Thickness of a film with (001) faces and the electron affinity of MgTa2O6 (P4_2/mnm)

This search looked for the thickness of a film with (001) faces that brought the electron affinity of MgTa2O6 (P4_2/mnm) to 6.009 eV, within 0.050 eV, using LDA calculations in SIESTA. Relaxed structures were taken from prior PBEsol calculations. No runs were possible at settings other than 4.6, 9.2, 13.8 and 18.4 Å.

The first calculation was done at 18.4 Å and gave 4.997 eV. Because the first run had already used an extreme setting and its value was too low, the search could only move in one direction. The next run used 9.2 Å, which gave 5.199 eV. This moved toward the target without reaching it, so the search continued in the same direction to 4.6 Å, which gave 6.018 eV. That value was close enough to 6.009 eV, and the search stopped there, having taken three runs.